Here is how I found the strain along the line at right angles to a shortest lattice vector under uniaxial stress at which CaCl2 (single layer) has an ionisation energy of 8.137 eV, to within 0.006 eV. All runs were done with PBEsol in Quantum ESPRESSO. The settings open to us are -3, -1.5, 0, +1.5 and +3 %, and no other values can be run.

The first run, at -1.5 %, gave 8.198 eV. The value was too high. A single run says nothing about the direction, so the second run went to -3 %, where the result was 8.216 eV. On a straight line through the previous two points the target falls at about +3.6 %. Taking the nearest setting, +3 %, gave 8.099 eV. A linear estimate from the last two runs gives roughly +1.1 %, and since +1.5 % is the nearest available setting, I ran that and obtained 8.137 eV. Since this lies within the tolerance, the search was complete after four runs.

All of the runs described so far are listed below, from first to last.

```
strain (%)  ionisation energy (eV)
-1.5                         8.198
-3                           8.216
3                            8.099
1.5                          8.137
```